Goal: find the pressure at which the minimum direct gap of LiGeBO4 (I-4) equals 4.978 eV to within 0.009 eV. Method: rev-vdW-DF2 calculations in CP2K. The available settings are 0, 1.5, 3 and 6 GPa. Values between them cannot be run.

The first run, at 0 GPa, gives 4.935 eV.
The result of the first run, made at the edge of the range of settings, was below the target. This leaves settings on one side only. Of these, 3 GPa is run next, with the result 5.027 eV.
A linear estimate from the last two runs puts the target near 1.4 GPa. We use the closest available setting, 1.5 GPa. It gives 4.981 eV.
The result meets the target of 4.978 eV within the tolerance. The search stops here.